The search is for one of 11 crystals of space group Imm2 that contain carbon with a maximum zone-centre phonon frequency without LO shift of 540.85 cm⁻¹, give or take 20.00 cm⁻¹. Each candidate is calculated in turn with MACE-MPA-0 in MACE 0.3.16. What we already know is the mean atomic mass of each crystal:

| candidate | mean atomic mass (u) |
|---|---|
| HfTa2V2C5 | 70.2 |
| GeSn8C | 103.4 |
| Si4SnPbC4 | 48.6 |
| Zr2VCN2 | 45.6 |
| GePb3C2 | 119.7 |
| TaSi4C5 | 35.3 |
| Hf2GeC | 110.4 |
| Ta4GeSnC4 | 96.3 |
| NbSi4C5 | 26.5 |
| Si4SnC5 | 29.1 |
| VSi4C5 | 22.3 |

Among crystals of space group Imm2 that contain carbon, a higher mean atomic mass has mostly gone together with a lower maximum zone-centre phonon frequency without LO shift in earlier results. That helps decide which candidate to try.

1. Hf2GeC goes first, and its maximum zone-centre phonon frequency without LO shift comes out at 348.59 cm⁻¹.
2. The value lies below the target. A crystal with a lower mean atomic mass should help, so HfTa2V2C5 (70.2 u) is next, giving 688.47 cm⁻¹.
3. The last two results, joined by a straight line, reach the target at a mean atomic mass of about 87.7 u. Among the remaining crystals, Ta4GeSnC4 is nearest with 96.3 u, giving 540.16 cm⁻¹.

With this result, the search is over: this is the crystal we wanted, found after three runs.